At which number of layers does the electron affinity of PtO2 (CdI2 type) come to 5.56 eV, within 0.01 eV? I answered this with PBE+D3(BJ) calculations in VASP. The available settings are 1, 2, 3 and 5 layers. No runs are possible between or beyond these values.

The search began at 2 layers, with a result of 5.45 eV.

The result lies below the target, but one run says nothing about the direction, so I added a run at 5 layers. That gave 5.56 eV. Since this lies within the tolerance, no further runs were needed. The search took two runs in total.